Using GFN1-xTB in tblite, we looked for the strain along [100] under uniaxial stress at which the minimum optical phonon frequency of C (Fmmm) equals 765.6 cm⁻¹ to within 0.8 cm⁻¹. The calculations can only be carried out at -1, 0, +1 and +2 %, so the answer has to come from among these settings.

A first run at 0 % comes out at 763.9 cm⁻¹.

That is below the target. To see which way the value moves, we also ran at +2 % and obtained 771.3 cm⁻¹.

The target now lies between the results at 0 % and +2 %, so the next run is at +1 %, between the two. It gives 767.8 cm⁻¹.

The target of 765.6 cm⁻¹ lies between the results for 0 % and +1 %, two neighbouring settings, and neither is close enough to count. The search therefore ends with 0 % as the closest setting, at 763.9 cm⁻¹. Linear interpolation between the two results suggests the target would be reached at about +0.4 %.